### Selecting from crystals of space group Pmmn by mean nearest-neighbour distance

The question is this. Which of 10 crystals of space group Pmmn has a mean nearest-neighbour distance of 2.958 Å, within 0.030 Å? The mean nearest-neighbour distance is calculated for one candidate at a time, with HSE06 in the unnamed plane-wave code. The mean atomic mass requires no new calculation. The table shows it for every candidate.

```json
[
  {"candidate": "Ag3Sn", "mean atomic mass (u)": 110.58},
  {"candidate": "Ni3Mo", "mean atomic mass (u)": 68.01},
  {"candidate": "Gd4BiSbO4", "mean atomic mass (u)": 102.37},
  {"candidate": "VCu3", "mean atomic mass (u)": 60.40},
  {"candidate": "Cu3Sn", "mean atomic mass (u)": 77.34},
  {"candidate": "CaCu2O3", "mean atomic mass (u)": 35.86},
  {"candidate": "Pb2TeSe", "mean atomic mass (u)": 155.24},
  {"candidate": "AlInSe2", "mean atomic mass (u)": 74.94},
  {"candidate": "BaSrCuO3", "mean atomic mass (u)": 56.08},
  {"candidate": "CuAg", "mean atomic mass (u)": 85.71}
]
```

The choice is guided by a trend. For crystals of space group Pmmn, those with a higher mean atomic mass mostly show a larger mean nearest-neighbour distance. The search starts with AlInSe2, which gives 2.611 Å. The result lies below the target. We therefore turn to a crystal with a higher mean atomic mass: Gd4BiSbO4, at 102.37 u. Its value is 2.514 Å. Against expectation, Gd4BiSbO4 moved away from the target. The mean atomic mass is a useful guide, but not a complete one. We proceed. Being below the target, this result points to a higher mean atomic mass. Pb2TeSe, with 155.24 u, was therefore calculated next and gives 3.113 Å. This is too high. The next candidate should have a lower mean atomic mass. We take Ag3Sn, with a mean atomic mass of 110.58 u. It gives 2.956 Å. This is the crystal we were looking for.